### Target work function within films with (100) faces

The question is which of 10 films with (100) faces reaches a work function of 3.847 eV, within 0.040 eV. Candidates are calculated one after another using PBEsol in GPAW 26.7.0. Each candidate and its mean nearest-neighbour distance, computed earlier:

| candidate | crystal structure | film | mean nearest-neighbour distance (Å) |
|---|---|---|---|
| CeNi2As2(100) | I4/mmm | 4.0 Å | 2.394 |
| Al6In(100) | C2/m | 4.7 Å | 2.774 |
| AlCu3(100) | Pmmn | 8.3 Å | 2.542 |
| PtSi(100) | Pnma | 8.4 Å | 2.390 |
| Tl2SnPbTe4(100) | C2/m | 7.4 Å | 3.039 |
| Rb3AuHg2S3(100) | – | 10 Å, Hg at the surface | 2.793 |
| TaMoSi2Ge2(100) | C2/m | 8.1 Å | 2.584 |
| PdPtGe2(100) | Pmn2_1 | 5.5 Å | 2.459 |
| CsMnP(100) | P4/nmm | 7.6 Å | 2.623 |
| MoGe2(100) | Pnma | 9.5 Å | 2.570 |

Guide for the choice: in earlier results for films with (100) faces, mean nearest-neighbour distance and work function mostly move in opposite directions, a larger mean nearest-neighbour distance with a smaller work function.

The first candidate is CeNi2As2(100). Its work function comes out as 4.562 eV. The value lies above the target. A larger mean nearest-neighbour distance is called for, and TaMoSi2Ge2(100), at 2.584 Å, gives 4.239 eV. Linear estimate from the last two results: a mean nearest-neighbour distance of about 2.815 Å. Next is Rb3AuHg2S3(100) (2.793 Å), the closest left, with 3.856 eV. That matches the target of 3.847 eV within the tolerance. Search done after three runs.